### In2SeS (P-6m2): biaxial strain in the (0001) plane required for a target band gap

The question is at which biaxial strain in the (0001) plane the band gap of In2SeS (P-6m2) reaches 0.26 eV, within 0.03 eV. Calculations with PBE+D3(BJ) in GPAW 26.7.0 answer it. Calculations are available only at -1.6, -0.8, 0, +0.8 and +1.6 %.

The search starts at 0 %, which gives 0.53 eV. Since the value is too high and one run leaves the direction open, the next run is at -1.6 %, giving 0.81 eV. Drawn through the last two runs, a straight line meets the target at about +1.54 %. The next run is at +1.6 %, the nearest setting, and gives 0.25 eV. The search thus ends after three runs, the target of 0.26 eV being met within the tolerance.